**Screening crystals that contain oxygen for a chosen value of the band gap**

Which of 12 crystals that contain oxygen has a band gap of 9.5 eV, to within 0.2 eV? We calculate the band gap with MN15 in VASP 6.6.1, one candidate at a time. We take the structures as relaxed with r2SCAN, a separate method from the one behind the tabulated values.

The candidates and their known mean atomic masses are as follows.

```json
[
  {"candidate": "SnO2 (Fd-3m)", "mean atomic mass (u)": 50},
  {"candidate": "SrCrO2 (P4/mmm)", "mean atomic mass (u)": 43},
  {"candidate": "HfGeO4 (I4_1/a)", "mean atomic mass (u)": 53},
  {"candidate": "Sn4S7O (R3m)", "mean atomic mass (u)": 60},
  {"candidate": "BaTiO3 (P4mm)", "mean atomic mass (u)": 47},
  {"candidate": "BaSO4 (Cmcm)", "mean atomic mass (u)": 39},
  {"candidate": "Sn2SO3 (R-3m)", "mean atomic mass (u)": 53},
  {"candidate": "CdSO4 (Cmcm)", "mean atomic mass (u)": 35},
  {"candidate": "BaPb3O4 (I4mm)", "mean atomic mass (u)": 103},
  {"candidate": "SrFeO2 (P4/mmm)", "mean atomic mass (u)": 44},
  {"candidate": "CaSO4 (Cmcm)", "mean atomic mass (u)": 23},
  {"candidate": "SnSO (Imma)", "mean atomic mass (u)": 56}
]
```

The choice is guided by what earlier results show for crystals that contain oxygen, namely that a higher mean atomic mass mostly comes with a smaller band gap.

We start with BaTiO3, whose band gap comes out as 5.1 eV.

To bring the value up, we pick CaSO4, whose mean atomic mass of 23 u is lower. This yields 9.8 eV.

The value exceeds the target, so we turn to a crystal with a higher mean atomic mass. For CdSO4, at 35 u, the result is 7.4 eV.

It is worth recording where this search finishes. The bounds on the mean atomic mass are 23 u and 35 u, fixed by the results so far and by the guiding rule, and no untried crystal falls between them. The best we managed was 9.8 eV, for CaSO4, after three runs in total.